Among 9 crystals of space group R-3, we look for one with a formation energy of -2.4191 eV/atom, within 0.0900 eV/atom. Each candidate is calculated in turn, using LDA in CP2K 2026.2.

From earlier calculations, the candidates have these values of volume per atom:

| candidate | volume per atom (Å³) |
|---|---|
| BiI3 | 40.4 |
| Al3InO6 | 9.9 |
| MgSiSe3 | 20.8 |
| CaMgC2O6 | 10.4 |
| CaTiO3 | 11.6 |
| ZnCdC2O6 | 10.0 |
| SbI3 | 38.9 |
| AsI3 | 35.1 |
| MgGeO3 | 9.5 |

The choice is guided by what earlier results show for crystals of space group R-3, namely that a larger volume per atom mostly comes with a higher formation energy. The search begins with MgSiSe3, which gives -0.5979 eV/atom. The value exceeds the target, so we turn to a crystal with a smaller volume per atom. For MgGeO3, at 9.5 Å³, the result is -2.4005 eV/atom. This is the crystal we were looking for, and the search ends here.